The question for YbZnS2 (R-3m) is which pressure puts its lattice parameter c at 18.0079 Å, allowing 0.0300 Å either way. We find out with PBE calculations in VASP 6.6.1. The settings available for the runs were 0, 2, 4, 6 and 8 GPa, and no others.

The first run, at 0 GPa, gives 18.3364 Å. The value so far is too high. Since pressure usually shortens the lattice parameters, the next setting should lie on the side that corrects this, so we try 4 GPa, which gives 18.0122 Å. The result is within the tolerance, so the search is complete after two runs in total.